The search covers 12 cadmium vacancies in crystals that contain sulfur. The goal is a defect formation energy of 2.1 eV, within 0.1 eV. Each candidate is calculated in turn with r2SCAN in the unnamed code.

The candidates and their maximum shifts of a host atom from earlier calculations are listed in the table.

```
candidate,crystal structure,defect,max. shift of a host atom (Å)
Cd5HgSeS5,P31m,"Cd vacancy (next to 4 S), cell of 35 atoms",0.1
Zn4Cd2Te3S3,Cm,"Cd vacancy (next to 2 S and 2 Te), cell of 35 atoms",1.0
Cd3Se2S,Cm,"Cd vacancy (site 4 of 6), cell of 35 atoms",0.2
Cd4SeS3,Pmm2,"Cd vacancy (next to 4 S), cell of 31 atoms",0.1
Zn2Cd2HgS5,R3m,"Cd vacancy (site 2 of 2), cell of 29 atoms",0.2
Cd4Hg2Se5S,Cm,"Cd vacancy (site 3 of 4), cell of 35 atoms",0.2
Zn3Cd4SeS6,R3m,"Cd vacancy (site 1 of 4), cell of 41 atoms",0.2
Cd2SeS,P4/mmm,"Cd vacancy (next to 2 S and 4 Se), cell of 31 atoms",0.2
MgCdSeS,P3m1,"Cd vacancy, cell of 35 atoms",0.3
Zn2Cd2SeS3,P3m1,"Cd vacancy (site 1 of 2), cell of 31 atoms",0.1
CdHgS2,R3m,"Cd vacancy, cell of 27 atoms",0.2
CdCu2SnS4,I-42m,"Cd vacancy, cell of 31 atoms",0.2
```

The candidates are cadmium vacancies in crystals that contain sulfur. In earlier results for such crystals, a larger maximum shift of a host atom mostly went with a lower defect formation energy. This rule guides the search. The search starts with the Cd vacancy in Zn2Cd2HgS5, whose defect formation energy is 4.0 eV. Since this exceeds the target, the search moves to a larger maximum shift of a host atom. The Cd vacancy in Zn4Cd2Te3S3 has 1.0 Å and gives 2.1 eV. This crystal meets the target of 2.1 eV. The search stops here.